Search for a target formation energy among crystals with the spinel structure

This record addresses the following question: which of 11 crystals with the spinel structure has a formation energy of -0.3657 eV/atom, within 0.0700 eV/atom? The formation energy is calculated for one candidate at a time with LDA in GPAW. The following table gives the known mean atomic mass for all candidates.

| candidate | mean atomic mass (u) |
|---|---|
| ZnAl2O4 | 26.2 |
| ZnIn2O4 | 51.3 |
| Co2NiS4 | 43.5 |
| MgSc2S4 | 34.6 |
| Ga2CdS4 | 54.3 |
| Cr2CuSe4 | 69.1 |
| V2CuSe4 | 68.8 |
| In2CdS4 | 67.2 |
| Co2PdS4 | 50.4 |
| ZnGa2O4 | 38.4 |
| Co2CuSe4 | 71.0 |

Among crystals with the spinel structure, a higher mean atomic mass has mostly gone with a higher formation energy in earlier results, and the search uses this as a guide.

For ZnGa2O4, the first crystal calculated, the formation energy is -2.1200 eV/atom. Since the result is below target, Cr2CuSe4 is chosen for its higher mean atomic mass of 69.1 u. It gives -0.3923 eV/atom. The search therefore ends with this crystal, having required two runs in total.